To find the share of Rb replaced by Li at which the Poisson's ratio of RbI (rock salt) is 0.287, within 0.003, I ran a series of calculations with PET-OMAD-S in UPET. The settings open to us are 0, 25, 75 and 100 %, and no other values can be run.

The first run, at 100 %, gave 0.220. Because the run at the end of the range already gave too low a value, the remaining candidates all lay on one side of it. Of those, 75 % was next, and it gave 0.286. Since this lies within the tolerance, the search was complete after two runs.